**Finding the biaxial strain in the (0001) plane that gives GaN (wurtzite) a chosen strain normal to the plane**

Aim of this experiment: find the biaxial strain in the (0001) plane that brings the strain normal to the plane of GaN (wurtzite) to −0.668 % (tolerance 0.090 %). Method: Tersoff, as implemented in LAMMPS. Keep in mind that calculations are possible at -1.5, -0.75, +0.75 and +1.5 % and at no other settings.

We begin with −0.75 %, which yields 0.492 %. Known from physics: a crystal that is stretched in a plane usually gets thinner across it. With the current value too high, the search moves to +1.5 % and obtains −0.939 %. A straight line through the last two runs reaches the target at about +1.07 %. The nearest available setting is +0.75 %, which gives −0.477 %. Since +0.75 % and +1.5 % are adjacent settings and their results lie on opposite sides of the target of −0.668 %, the search cannot go further. Neither is close enough. Of the two, +0.75 % comes nearer, giving −0.477 %. Drawing a straight line between the two results, the target would lie at about +1.06 %.